## Which pressure puts the density of Ta3AgW4 (Pm) where we want it

We want the pressure at which Ta3AgW4 (Pm) has a density of 17.28 g/cm³, give or take 0.05 g/cm³. The runs below use PET-OMat-S in UPET. The choice is limited to 0, 5, 10 and 15 GPa, so any answer has to be one of those.

I started at 0 GPa, which gives 16.92 g/cm³.

At this point the result is too low. The physics helps here: pressure raises the density. So 5 GPa is the sensible next step, and it returns 17.29 g/cm³.

That is within the tolerance, so the search stops here.

Between the runs, 17.28 g/cm³ itself would be hit at around 4.86 GPa.